### Step by step: choosing the biaxial strain in the (10-10) plane for a wanted mean nearest-neighbour distance in SiC (wurtzite)

Here we want to know what biaxial strain in the (10-10) plane brings the mean nearest-neighbour distance of SiC (wurtzite) to 1.887 Å, within a tolerance of 0.001 Å. Each step is a calculation with PBEsol using Quantum ESPRESSO. Keep in mind that runs can only be done at the following settings: -1, -0.5, 0, +0.5 and +1 %.

As a first run, we take 0 %. This gives 1.883 Å. So far the value is too low. Since stretching a crystal usually moves its atoms apart, the next setting should lie on the side this points to, so we try +0.5 %. It gives 1.885 Å. Next, we draw a straight line through the last two points. It meets the target near +1.00 %, so we run at +1 %, the closest setting, and get 1.887 Å. Here the result matches the target of 1.887 Å within the tolerance, and the search ends.